Ni3PtGe4 (Cmmm): setting the lattice parameter a through the choice of pressure

I searched for the pressure that gives Ni3PtGe4 (Cmmm) a lattice parameter a of 5.8715 Å, accepting a deviation of 0.0050 Å. All runs used PBEsol with VASP. It should be said that the calculations are restricted to 0, 2, 4 and 6 GPa.

At 4 GPa, the calculation gives 5.8355 Å. Because pressure usually shortens the lattice parameters, and the current value is too low, the appropriate next step is 0 GPa. The run there gives 5.8818 Å.

The target lies between the results at 0 GPa and 4 GPa, so the next run was at 2 GPa, between the two. It gave 5.8575 Å. The target of 5.8715 Å falls between the results obtained at the neighbouring settings 0 GPa and 2 GPa. Neither is within the tolerance, so no setting is found. The closest result is the one for 0 GPa, namely 5.8818 Å. A linear estimate between the two points gives about 0.8 GPa.